Here is the search for a minimum direct gap of 2.05 eV, within 0.04 eV, among 8 crystals that contain magnesium. The minimum direct gap was calculated for one candidate at a time, with SCAN in GPAW. The structures had already been relaxed with PBE before any of these calculations. The mean atomic mass of every candidate is already known and is listed below.

| candidate | mean atomic mass (u) |
|---|---|
| SrMg2Sb2 (P-3m1) | 76.0 |
| Mg3ZnO4 (Cmmm) | 25.3 |
| Mg2HgSe3 (P-3m1) | 81.0 |
| MgZnSe2 (R3m) | 61.9 |
| CaMgAsBr (Pmm2) | 54.8 |
| MgHg3S4 (Amm2) | 94.3 |
| MgCdTe2 (R3m) | 98.0 |
| MgZnSe2 (P6_3mc) | 61.9 |

Among crystals that contain magnesium, a higher mean atomic mass usually goes with a smaller minimum direct gap, at least in earlier results. That steered which candidates I picked.

The search began with MgHg3S4, giving 0.41 eV. Too low, so I moved to a crystal with a lower mean atomic mass, namely MgZnSe2 (R3m) (61.9 u), which gave 2.03 eV. This crystal fits the target, so no further candidates needed checking.